### Selection of a crystal with a given ionisation energy from a set of films with (100) faces

The task is to identify which of 17 films with (100) faces has an ionisation energy of 5.40 eV within 0.10 eV. Candidates are calculated one after another with LAK, using VASP. The crystal structures were relaxed beforehand with PBEsol. The band gap of each candidate, known from earlier calculations, is listed in the following table.

| candidate | crystal structure | film | band gap (eV) |
|---|---|---|---|
| Si5Ge2C3(100) | C2 | 15.3 Å | 0.614 |
| Mg5ZnO6(100) | – | 13 Å, Mg at the surface | 3.760 |
| BaCaH2Cl2(100) | – | 9 Å, Ca at the surface | 4.486 |
| SiGeO4(100) | P2_1 | 4.4 Å | 5.070 |
| MgGe3SnO8(100) | – | 10 Å, Sn at the surface | 4.000 |
| NaZnP(100) | P4/nmm | 12.0 Å | 1.373 |
| LiGaO2(100) | Pna2_1 | 13.5 Å | 2.566 |
| HfWO4(100) | P2_1 | 9.8 Å | 0.483 |
| MgPbO2(100) | P4/nmm | 4.0 Å | 2.026 |
| Ge2Sb2Te5(100) | P-1 | 10.2 Å | 0.205 |
| KCu3S2(100) | C2/m | 13.2 Å | 0.503 |
| Al3Sb2P(100) | Imm2 | 8.4 Å | 1.333 |
| ScInO3(100) | C2/m | 11.5 Å | 2.595 |
| Al2GaSb3(100) | Imm2 | 8.7 Å | 0.988 |
| Ga2InSb2P(100) | I-4m2 | 8.5 Å | 0.536 |
| CaMnO3(100) | Pnma | 5.3 Å | 1.386 |
| PbCl2(100) | Pnma | 15.1 Å | 3.351 |

In earlier results for films with (100) faces, the band gap and the ionisation energy mostly increase together. This relation, limited to films with (100) faces, served as a guide in the search.

1. For Ga2InSb2P(100), the first candidate, the ionisation energy is calculated to be 4.59 eV.
2. This result is too low, so a crystal with a larger band gap is taken next: CaMnO3(100), with a band gap of 1.386 eV. It gives 5.93 eV.
3. A linear estimate from the two most recent results points to a band gap of about 1.050 eV. The nearest remaining candidate is Al2GaSb3(100), with 0.988 eV, for which 4.91 eV is obtained.
4. From a linear estimate, a band gap of about 1.179 eV is expected to give the target. The calculation is therefore performed for Al3Sb2P(100) (1.333 eV), the closest remaining candidate, giving 5.38 eV.

As this value lies within the tolerance of the target, the search among the crystals was concluded with this candidate.